At which pressure does the density of Cs3AuTe (P6_3/mmc) come to 4.69 g/cm³, within 0.08 g/cm³? The question was answered with PBEsol calculations carried out in GPAW. Runs are available at 0, 1, 2 and 4 GPa and at no other settings, which means the setting in question can only be one of these.

Starting at 4 GPa, the calculation gives 5.52 g/cm³. It is known that pressure raises the density. With the current value too high, this pointed the search toward 2 GPa, and the run there gave 4.90 g/cm³. A linear estimate from the last two results places the target near 1.3 GPa. The closest setting available is 1 GPa, where the value is 4.52 g/cm³. The search ended without a setting inside the tolerance. Between the neighbouring settings 1 GPa and 2 GPa, the results bracket 4.69 g/cm³, yet both miss it by too much. The closest is 1 GPa with 4.52 g/cm³, while linear interpolation places the target near 1.4 GPa.